In this example we wanted to know at which pressure the maximum zone-centre phonon frequency without LO shift of NaCl (rock salt) reached 188.63 cm⁻¹, within 6.00 cm⁻¹. We answered this with PBEsol calculations in GPAW. We could only run calculations at 0, 2, 4, 6 and 8 GPa, so we limited the search to these settings.

As a starting point we chose 0 GPa. The result was 170.95 cm⁻¹. We had started at one end of the range, and the result there was already too low. Because no setting lay further out on that side, the search could only continue in the other direction. The next run used 2 GPa and returned 199.40 cm⁻¹. The search finished with no match. Between the neighbouring settings 0 GPa and 2 GPa the result passed through the target of 188.63 cm⁻¹, but neither run came within the tolerance. The closer of the two was 2 GPa, which gave 199.40 cm⁻¹. A straight line through both results reached the target at about 1.2 GPa.